Which of 11 tantalum-doped crystals reaches a substitution energy of 2.224 eV within 0.100 eV? I address this with PBEsol calculations in the unnamed plane-wave code, one candidate after another.

The change in volume per atom of each candidate is known from earlier calculations and is listed in the table below.

```
candidate   crystal structure                      defect  change in volume (%)
ZrHfH4                   Imma  Ta-doped, cell of 24 atoms                -2.101
MoSi2                  I4/mmm  Ta-doped, cell of 27 atoms                 0.927
TiWSiGe                  Pmm2  Ta-doped, cell of 32 atoms                 0.643
Nb3S4                  P6_3/m  Ta-doped, cell of 28 atoms                -0.036
ZnCdSn2O6                  R3  Ta-doped, cell of 40 atoms                 0.769
ZrSiC2                 P6_3mc  Ta-doped, cell of 32 atoms                -1.013
CaF2                 fluorite  Ta-doped, cell of 24 atoms                -1.593
TiAg                   P4/nmm  Ta-doped, cell of 32 atoms                 0.184
Ti2CuAuSi4              P-4m2  Ta-doped, cell of 32 atoms                 0.424
Ti3Au                   Pm-3n  Ta-doped, cell of 32 atoms                 0.290
TiCo3              Cu3Au type  Ta-doped, cell of 32 atoms                 0.661
```

Among tantalum-doped crystals, a larger change in volume per atom has mostly gone with a lower substitution energy in earlier results, and I rely on this to choose among the candidates.

A first calculation for Ta-doped TiCo3 yields 0.059 eV. The result falls short of the target. I therefore choose Ta-doped Nb3S4, whose change in volume per atom is smaller at -0.036 %, and obtain 0.293 eV. With the result below the target, I move to Ta-doped ZrSiC2, whose change in volume per atom of -1.013 % is smaller. The calculation gives 0.436 eV. The value lies below the target, so I select Ta-doped CaF2, with a smaller change in volume per atom of -1.593 %. I find 8.882 eV. I conclude the search after four runs without finding the wanted crystal. The search rule, together with the computed values, places the required change in volume per atom between -1.593 % and -1.013 %, and none of the candidates not yet tried lies there. Of all results, the value for Ta-doped ZrSiC2, 0.436 eV, came closest.